Calculations with r2SCAN+D3(BJ) in the unnamed code are used to find the share of Se replaced by Te at which the volume per atom of HfSe2 (CdI2 type) equals 29.77 Å³ to within 0.30 Å³. Within this work, runs are possible at 0, 25, 50, 75 and 100 % and at no other settings.

First, 0 % is tried, giving 25.22 Å³. Because the opening run already used the outermost setting and came out too low, the search could move in one direction only. The next run used 25 %, with the result 26.85 Å³.

Drawing a straight line through the last two results puts the target at about 70 %, so the next run is at 75 %, the nearest setting available. It gives 29.62 Å³. With this value inside the tolerance, the search is complete after three runs.